## Finding the pressure that gives BaZrO3 (cubic perovskite) the wanted density

At which pressure does the density of BaZrO3 (cubic perovskite) come to 6.285 g/cm³, within 0.020 g/cm³? We answer this with PET-OMat-S calculations in UPET. The workflow supports runs at 0, 3, 6 and 12 GPa and at no other settings.

To begin with, we calculate at 0 GPa and get 6.046 g/cm³. With the value too low at this point, the physics helps: pressure raises the density. Following that, the next setting is 6 GPa, which gave 6.275 g/cm³. That is inside the tolerance for a target of 6.285 g/cm³, so we stop after two runs.